Target: a lattice parameter a of 5.9487 Å for CdSe (zinc blende), within 0.0090 Å. The share of Cd replaced by Mg is varied in r2SCAN runs with the unnamed code. We can run at 0, 33.3, 50, 83.3 and 100 % only.

At 0 %, the first run gives 6.1334 Å. Because the first run already sits at the end of the available range and its result is too high, the search continues on the one remaining side with 50 %, which yields 6.0379 Å.

From the last two runs, a straight line points to about 97 %. Running at the nearest setting, 100 %, gives 5.9470 Å. This is within tolerance of the target, so the search ends.